The aim here is to find, among 12 films with (11-20) faces, one with a surface energy of 1.491 J/m² to within 0.050 J/m². Each candidate is calculated in turn using SevenNet-l3i5+D3(BJ) in SevenNet.

From earlier calculations, we have the following values of mean nearest-neighbour distance for the candidates.

```
candidate        crystal structure   film  mean nearest-neighbour distance (Å)
InGaZnO4(11-20)                R3m  8.3 Å                                 1.96
CuScO2(11-20)             P6_3/mmc  4.8 Å                                 1.88
GaInAsP(11-20)                 R3m  4.1 Å                                 2.40
AlInCdO4(11-20)                R3m  5.0 Å                                 1.96
Ba2PCl(11-20)                 R-3m  4.6 Å                                 3.04
WN2(11-20)                   P-6m2  7.2 Å                                 1.59
ZnCd2Te3(11-20)               P3m1  9.2 Å                                 2.70
ZnGeN2(11-20)                  R3m  9.7 Å                                 1.86
CsGeCl3(11-20)                 R3m  3.9 Å                                 2.62
MgGeN2(11-20)                 P3m1  4.8 Å                                 1.86
MgCdSeS(11-20)                 R3m  6.3 Å                                 2.45
ScInCdO4(11-20)                R3m  3.4 Å                                 2.06
```

Looking at earlier results for films with (11-20) faces, a larger mean nearest-neighbour distance usually comes with a lower surface energy. The search makes use of this.

The search opens with ScInCdO4(11-20), and its surface energy is 1.009 J/m². The last result is too low, which points to a crystal with a smaller mean nearest-neighbour distance. For ZnGeN2(11-20), with 1.86 Å, we get 1.508 J/m². This crystal fits the target of 1.491 J/m², which ends the search.